**Which of the crystals that contain germanium has the wanted maximum zone-centre phonon frequency without LO shift**

Let us find, among 9 crystals that contain germanium, one whose maximum zone-centre phonon frequency without LO shift is 396 cm⁻¹ within 20 cm⁻¹. We calculate the candidates one by one with PET-OMAD-S in UPET.

Earlier calculations give the volume per atom for each candidate, as listed here.

| candidate | structure | volume per atom (Å³) |
|---|---|---|
| TaNb2WGe4 | R3m | 17.34 |
| ZnGeN2 | P3m1 | 11.50 |
| W2Si3Ge | Cmmm | 13.76 |
| ZnAg2GeTe4 | I-4 | 29.79 |
| HfTaSiGe | Pmmm | 16.82 |
| SiGe5 | P-3m1 | 22.22 |
| Ge2Sn2SeS | P4mm | 21.94 |
| ScGeSbSe4 | I-4m2 | 24.23 |
| GeSnPb3C3 | R3m | 20.38 |

Among crystals that contain germanium, a larger volume per atom has mostly gone with a lower maximum zone-centre phonon frequency without LO shift in earlier results, which tells us where to look. As a first try we take HfTaSiGe. The calculated maximum zone-centre phonon frequency without LO shift is 346 cm⁻¹. Being below the target, the result points to a smaller volume per atom. For W2Si3Ge (volume per atom 13.76 Å³), the calculation gave 406 cm⁻¹. The result is close enough, so the search can stop here with this crystal.